Which biaxial strain in the (010) plane gives NbV (Cmmm) a mean nearest-neighbour distance of 2.71 Å, within 0.01 Å? This is found by calculation, with PBEsol in Quantum ESPRESSO 7.5. The choice is restricted to -2.4, -1.2, 0, +1.2 and +2.4 %.

The first run, at -2.4 %, gives 2.58 Å. -1.2 % is tried next because the value so far is too low and stretching a crystal usually moves its atoms apart. The result is 2.61 Å. On a linear estimate the target lies at about +2.8 %. The nearest setting that can be used is +2.4 %. It gives 2.70 Å. The result is within the tolerance. The search is complete after three runs.